# Matching a required Fermi velocity within crystals of space group P3m1

The search covers 15 crystals of space group P3m1, and ends when a candidate with a Fermi velocity of 1.358 ×10⁵ m/s, within 0.200 ×10⁵ m/s, is found. Each WC calculation is done in Quantum ESPRESSO 7.5. The crystal structures were relaxed beforehand with PBEsol.

Known values of mean atomic mass for the candidates are as follows.

| candidate | mean atomic mass (u) |
|---|---|
| HfMoN | 96.1 |
| CoCuSbAs | 79.8 |
| AlWAsC | 74.4 |
| NiAuPdSn | 120.2 |
| AlWPC | 63.5 |
| AlWCN | 59.2 |
| In2AgAu | 133.6 |
| AlWCO | 59.7 |
| InCuO2 | 52.6 |
| CuIrSbAs | 113.1 |
| NbMoN | 67.6 |
| GaCuO2 | 41.3 |
| TiMoN | 52.6 |
| TaMoN | 97.0 |
| InBSb2 | 92.3 |

Earlier results for crystals of space group P3m1 show that those with a higher mean atomic mass mostly have a higher Fermi velocity, which guides the choice of candidate. First, TiMoN is calculated: 4.999 ×10⁵ m/s. The result exceeds the target, so a crystal with a lower mean atomic mass is needed. GaCuO2, with 41.3 u, gives 1.373 ×10⁵ m/s. This is the crystal being sought, so the search ends here.